Finding a crystal with a set minimum direct gap among crystals of four elements

Which of 16 crystals of four elements has a minimum direct gap of 1.14 eV, within 0.10 eV? We calculate the minimum direct gap one candidate at a time with r2SCAN in VASP 6.6.1. Structural relaxation was done beforehand, with PBEsol. Here are the candidates with their known mean atomic masses:

\begin{tabular}{lr}
\hline
candidate & mean atomic mass (u) \\
\hline
ScAl2SbO6 (R3) & 31.67 \\
MgInSe2I (P2/m) & 84.79 \\
Na2CdSnTe4 (I-42m) & 98.44 \\
Cs2LiBiBr6 (P4/mmm) & 96.12 \\
BaCaTi2O6 (Pm) & 36.91 \\
AlCuTeS (I2\_12\_12\_1) & 62.55 \\
SnPb4Te3S2 (C2/m) & 139.44 \\
Zr2HfSnS8 (I-4) & 61.34 \\
NaLaSn2O6 (P4/mmm) & 49.53 \\
Ca2TiSnO6 (Pmm2) & 34.27 \\
YCuSO (Pmm2) & 50.13 \\
Lu2AlGaO6 (Cm) & 54.26 \\
HfTiSn2O6 (I4mm) & 55.98 \\
LuScTa2O8 (P2) & 59.15 \\
NaTlSb2Te4 (C2/m) & 122.66 \\
Mg3Hg2SeS4 (R3m) & 68.13 \\
\hline
\end{tabular}

Earlier results for crystals of four elements point to a trend. A higher mean atomic mass mostly comes with a smaller minimum direct gap, so we pick candidates accordingly. First up is BaCaTi2O6, which gives 2.65 eV. The value is above the target. A higher mean atomic mass is therefore sought, and Mg3Hg2SeS4 (68.13 u) is calculated next, giving 0.59 eV. A straight line through the last two results puts the target at a mean atomic mass of about 59.79 u. Of the remaining candidates, LuScTa2O8 comes closest, with 59.15 u, and gives 4.70 eV. A linear estimate based on the last two results gives a mean atomic mass of about 66.93 u. The closest remaining candidate, AlCuTeS with 62.55 u, gives 1.14 eV. The result is close enough to 1.14 eV, so we have found the crystal we were after.